At which biaxial strain in the (010) plane does the strain normal to the plane of Ga2B3N5 (Cm) come to -0.327 %, within 0.060 %? Calculations with PET-MAD-S 1.6, run in UPET 0.3.1, are used to find out. Runs can be carried out at -1.5, -0.75, +0.75 and +1.5 %, and nowhere in between.

At -0.75 %, the first calculation gives 0.340 %.
At this stage the result is too high. It is known that a crystal that is stretched in a plane usually gets thinner across it, so the search moved to +0.75 %, which gave -0.305 %.
As this is within the tolerance around the target, the search ends.